# Finding the biaxial strain in the (001) plane that gives Zn2TeS (P-4m2) the wanted minimum direct gap

Goal: find the biaxial strain in the (001) plane that brings the minimum direct gap of Zn2TeS (P-4m2) to 0.907 eV within 0.004 eV, using LDA calculations in GPAW. Structural relaxation was done separately, with PBEsol, before the calculations reported here. Only the following settings can be run: -1.5, 0, +1.5 and +3 %.

Starting point: 0 %, with a result of 0.855 eV. That is too low, and one run does not tell me which direction to go, so I tried -1.5 % next. It gives 0.822 eV. The straight line through the last two results meets the target at about +2.4 %. At +3 %, the closest setting, the result is 0.908 eV. That is close enough. The answer is +3 %, with 0.908 eV, found in three runs.